This section determines the pressure at which Nb5CN4 (R-3m) attains a density of 8.78 g/cm³, within 0.02 g/cm³, using PBEsol calculations carried out in the unnamed plane-wave code. Calculations are available at 0, 5, 10 and 20 GPa and at no other settings.

Starting at 0 GPa gives a value of 8.32 g/cm³. So far the result is too low. It is known that pressure raises the density, and this points the search toward 10 GPa. The value there is 8.57 g/cm³. A linear estimate from the last two results puts the target near 18.4 GPa. The closest setting that can be used is 20 GPa, where the result is 8.79 g/cm³. Thus 20 GPa is the setting sought, with a value of 8.79 g/cm³, found after three runs.